# A target density of states near the Fermi level among films that contain antimony

Which of 13 films that contain antimony has a density of states near the Fermi level of 0.48 states/eV per atom, within 0.03 states/eV per atom? The density of states near the Fermi level is calculated with r2SCAN in the unnamed plane-wave code, one candidate at a time.

Earlier calculations already give the mean nearest-neighbour distance of each candidate. The table below lists them.

| candidate | crystal structure | film | mean nearest-neighbour distance (Å) |
|---|---|---|---|
| ThSb(001) | rock salt | 12.6 Å | 3.1543 |
| NiSb2(010) | Pnnm | 6.3 Å | 2.4960 |
| Cu3Sb(100) | Pmmn | 4.3 Å | 2.5319 |
| NiSbS(001) | P2_13 | 11.7 Å | 2.3818 |
| LaPd2Sb2(100) | P4/nmm | 4.6 Å | 2.7362 |
| MnRhSb(110) | half-Heusler | 10.6 Å | 2.5849 |
| Cu3SbSe4(100) | I-42m | 5.6 Å | 2.4049 |
| CaSb2(010) | P2_1/m | 4.3 Å | 2.9533 |
| TiSb2(101) | – | 11 Å, Sb at the surface | 2.8060 |
| Ga2InB2Sb5(11-20) | R3m | 6.1 Å | 2.3455 |
| ThSbTe(100) | P4/nmm | 6.6 Å | 3.1430 |
| Zr2Sb(100) | I4/mmm | 6.1 Å | 2.9064 |
| InAu3Sb2(001) | I4/mmm | 8.6 Å | 2.7586 |

Among films that contain antimony, a larger mean nearest-neighbour distance usually goes with a higher density of states near the Fermi level. The search uses this as a guide. First up is NiSb2(010), with a result of 0.82 states/eV per atom. The result is too high. The next pick is Ga2InB2Sb5(11-20), with a smaller mean nearest-neighbour distance of 2.3455 Å. It returns 0.12 states/eV per atom. The last two results define a straight line. It reaches the target at a mean nearest-neighbour distance of roughly 2.4229 Å. Cu3SbSe4(100), at 2.4049 Å, is the nearest candidate left, and it gives 0.46 states/eV per atom. The result falls within the tolerance. This is the crystal the search set out to find.